Task: among 15 films with (010) faces, find one with a surface energy of 0.98 J/m² ± 0.04 J/m². Each candidate is calculated separately with SevenNet-0+D3(BJ) in SevenNet.

The candidates and their mean nearest-neighbour distances, as obtained in earlier calculations:

| candidate | crystal structure | film | mean nearest-neighbour distance (Å) |
|---|---|---|---|
| YTaO4(010) | P2/c | 16.3 Å | 1.98 |
| V2O5(010) | Pmmn | 11.6 Å | 1.72 |
| Ga2InAs3(010) | Imm2 | 12.2 Å | 2.48 |
| Ta2O5(010) | Cmmm | 13.1 Å | 1.94 |
| CsPbBr3(010) | Pnma | 9.1 Å | 3.01 |
| TaAlO4(010) | Pbcn | 5.6 Å | 1.81 |
| TiSiO4(010) | Cmmm | 9.5 Å | 1.82 |
| AlGaInP3(010) | Cm | 3.9 Å | 2.35 |
| TaGaO4(010) | P2/c | 16.7 Å | 1.92 |
| AlIn2SbAs2(010) | Imm2 | 4.3 Å | 2.58 |
| Au2O3(010) | Fdd2 | 12.8 Å | 2.00 |
| Al2GaSb3(010) | Imm2 | 13.0 Å | 2.65 |
| Sr3Ca2O5(010) | C2/m | 5.2 Å | 2.36 |
| GeSnO4(010) | P2_1/c | 9.3 Å | 1.91 |
| Al2InAs2P(010) | Cm | 6.1 Å | 2.40 |

The mean nearest-neighbour distance serves as a guide here, since earlier results for films with (010) faces show that a larger mean nearest-neighbour distance mostly comes with a lower surface energy.

First run: AlIn2SbAs2(010), giving 0.55 J/m².

Too low, so next comes a crystal with a smaller mean nearest-neighbour distance: Au2O3(010), at 2.00 Å. It gives 1.01 J/m².

This is the crystal that was looked for. Total: two runs.